The aim is to find, among 9 crystals of space group C222 that contain phosphorus, one with a longitudinal speed of sound of 4.723 km/s to within 0.100 km/s. Each candidate was calculated in turn with GFN1-xTB in tblite. The mean atomic mass is already known for each candidate:

\begin{tabular}{lr}
\hline
candidate & mean atomic mass (u) \\
\hline
In3As2P & 87.5 \\
In6P5N & 71.5 \\
Al6SbAsP4 & 40.2 \\
Al4Ga2SbAs4P & 58.3 \\
Al5InP6 & 36.3 \\
Al6P5N & 27.6 \\
Al2Ga4As5P & 61.5 \\
Al6AsP5 & 32.6 \\
In3AsP2 & 80.2 \\
\hline
\end{tabular}

Going by earlier results for crystals of space group C222 that contain phosphorus, candidates with a higher mean atomic mass should mostly have a lower longitudinal speed of sound, so the choice is made on that basis. Starting with In6P5N, we obtain 4.594 km/s. The value is too low, so the next candidate, Al2Ga4As5P, has a lower mean atomic mass (61.5 u). It yields 4.783 km/s. This is the crystal sought, so the search ends here.